We seek the strain along [010] under uniaxial stress at which the mean nearest-neighbour distance of Fe3Rh3AsP2 (Pm) equals 2.3258 Å to within 0.0007 Å. The calculations use MACE-MPA-0 as implemented in MACE. Runs are limited to 0, +0.75, +1.5 and +2.25 %, and no intermediate settings are available.

At 0 %, the starting point, the result is 2.3395 Å. A value that is too high at the outermost setting leaves only one direction for the search. The next run therefore used +0.75 %, and the value obtained was 2.3356 Å. A straight line through the last two runs reaches the target at about +2.63 %. The nearest available setting is +2.25 %, which gives 2.3261 Å. With this, the target of 2.3258 Å is met within the tolerance, and the search stops here.